Using r2SCAN in VASP, we compute the substitution energy of 14 mercury-doped crystals one by one until a candidate reaches 1.235 eV within 0.200 eV.

We list the change in volume per atom of all candidates, taken from earlier calculations, in the table below.

```
candidate     crystal structure                      defect  change in volume (%)
Ga3AgAs2Se2               P-4m2  Hg-doped, cell of 32 atoms                  1.77
Al2In3Sb3As2                R3m  Hg-doped, cell of 30 atoms                  0.38
AlSb                       Pa-3  Hg-doped, cell of 32 atoms                  0.41
GaCuS2                     R-3m  Hg-doped, cell of 28 atoms                  2.26
Ga5InN6                    P3m1  Hg-doped, cell of 36 atoms                  2.11
BaMg2Tl                 Heusler  Hg-doped, cell of 32 atoms                 -0.81
In2Pt              antifluorite  Hg-doped, cell of 24 atoms                  0.15
BP                  zinc blende  Hg-doped, cell of 54 atoms                  3.47
TiAl6Mo                  P4/mmm  Hg-doped, cell of 32 atoms                  1.42
AlCdAsSe                    R3m  Hg-doped, cell of 28 atoms                  1.74
MgGa2SnAs4                I-42m  Hg-doped, cell of 40 atoms                  0.99
Li8AlGa3Rh4               P-43m  Hg-doped, cell of 32 atoms                  2.07
Al2GaSb3                   P3m1  Hg-doped, cell of 24 atoms                  1.01
Ag2O                  CdI2 type  Hg-doped, cell of 27 atoms                  1.02
```

The choice follows a trend from earlier results: among mercury-doped crystals, a larger change in volume per atom mostly comes with a higher substitution energy. For Hg-doped Ga5InN6, the first candidate, the calculation gives 4.935 eV. This is too high, so we turn to a crystal with a smaller change in volume per atom: Hg-doped In2Pt, with a change in volume per atom of 0.15 %, gives 0.855 eV. A linear estimate from the last two results places the target near a change in volume per atom of 0.33 %. The nearest remaining candidate, Hg-doped Al2In3Sb3As2 with 0.38 %, yields 0.797 eV. The rule of thumb fails for Hg-doped Al2In3Sb3As2, whose result lies further from the target. The change in volume per atom alone thus does not determine the result, and we continue. A larger change in volume per atom should raise the result, so we calculate Hg-doped AlSb, with 0.41 %, and find 0.747 eV. Contrary to the rule of thumb, Hg-doped AlSb takes the value further from the target. The change in volume per atom evidently does not decide the outcome alone, and the search goes on. Since the result is too low, the next candidate has a larger change in volume per atom. Hg-doped Al2GaSb3 (1.01 %) gives 1.176 eV. This crystal fulfils the criterion, which concludes the search.